**Crystals of three elements with a prescribed density**

Task: find, among 9 crystals of three elements, a crystal whose density is 4.36 g/cm³ (tolerance 0.20 g/cm³). Method: MACE-MPA-0+D3(BJ), program: MACE 0.3.16, one candidate per run. The mean atomic mass is already known for each candidate and is listed below.

| candidate | mean atomic mass (u) |
|---|---|
| WSeS (Imm2) | 98 |
| Mg5ZnO6 (P-4m2) | 24 |
| Ga2TeSe (P3m1) | 87 |
| Zn2SeS (I-42m) | 60 |
| La2AsN (Fd-3m) | 92 |
| ZnSiN2 (R3m) | 30 |
| ZnSnN2 (R3m) | 53 |
| TaPO4 (Cmmm) | 46 |
| LuTaO4 (P-42_1m) | 70 |

Within crystals of three elements, earlier results show that candidates with a higher mean atomic mass mostly have a higher density. The next candidate is chosen accordingly. For Mg5ZnO6, the first candidate, the calculated density is 2.68 g/cm³. Too low. Next is a crystal with a higher mean atomic mass, namely TaPO4 (46 u), which gives 7.65 g/cm³. A straight line through the last two results puts the target at a mean atomic mass of about 31 u. Of the remaining candidates, ZnSiN2 comes nearest (30 u). It gives 4.76 g/cm³. After three runs, the search stops here. The rule and the results so far place the mean atomic mass of the wanted crystal between 24 u and 30 u. No untried candidate has a mean atomic mass in that range. The closest value came from ZnSiN2, with 4.76 g/cm³.